Which pressure gives Si2PbC3 (P3m1) a volume per atom of 12.83 Å³, within 0.02 Å³? Runs with PET-OMat-S in UPET settle it. The search is limited to 0, 1.5, 3 and 6 GPa, as runs at other settings are not possible.

Starting at 6 GPa gives 12.52 Å³. The value so far is too low. Since pressure lowers the volume per atom, the next setting is 1.5 GPa. It gives 12.87 Å³.

The target lies between the results at 1.5 GPa and 6 GPa. The next run, at 3 GPa between them, gives 12.75 Å³. Between 1.5 GPa and 3 GPa the result crosses 12.83 Å³, yet neither setting lands within the tolerance. No setting in between is available. The nearest result is 12.87 Å³, from 1.5 GPa. Interpolating linearly gives about 2.0 GPa.